The task is to find, among 11 films with (010) faces, a crystal with a density of states at the Fermi level of 0.53 states/eV per atom, within 0.03 states/eV per atom. Each candidate is calculated in turn with PBEsol in the unnamed code.

From earlier calculations we already know the mean nearest-neighbour distance of each candidate:

| candidate | crystal structure | film | mean nearest-neighbour distance (Å) |
|---|---|---|---|
| HgSnPb2(010) | Cm | 5.1 Å | 3.062 |
| HfTiGe2(010) | P2_1/m | 7.6 Å | 2.569 |
| Ni2SiGe(010) | Pmc2_1 | 16.9 Å | 2.282 |
| Ti2TaVSi4(010) | – | 10 Å, V at the surface | 2.450 |
| AlBP2(010) | Cm | 8.3 Å | 2.010 |
| NiPtSiGe(010) | Pmn2_1 | 10.8 Å | 2.370 |
| ZrTa(010) | Cmmm | 11.9 Å | 2.854 |
| VCoCu(010) | Imm2 | 10.5 Å | 2.434 |
| TiTaSi2(010) | Pmc2_1 | 10.0 Å | 2.460 |
| HfTi2TaSi4(010) | – | 10 Å, Hf at the surface | 2.475 |
| Nb2VWO8(010) | Cmm2 | 3.4 Å | 1.936 |

Among films with (010) faces, a larger mean nearest-neighbour distance has mostly gone with a higher density of states at the Fermi level in earlier results, which helps us decide what to try.

The search begins with Ti2TaVSi4(010), which gives 0.44 states/eV per atom. Since the result is below the target, we pick a crystal with a larger mean nearest-neighbour distance, namely HfTiGe2(010) (2.569 Å). It gives 0.63 states/eV per atom. From a straight line through the last two points, the target should sit at a mean nearest-neighbour distance of about 2.506 Å. HfTi2TaSi4(010), at 2.475 Å, is the closest one left and gives 0.72 states/eV per atom. The result for HfTi2TaSi4(010) moved away from the target, against the rule of thumb, so the mean nearest-neighbour distance is not all that counts. The search goes on. Since the result is above the target, we pick a crystal with a smaller mean nearest-neighbour distance, namely TiTaSi2(010) (2.460 Å). It gives 0.51 states/eV per atom. That meets the target of 0.53 states/eV per atom, and this crystal is the one we were after.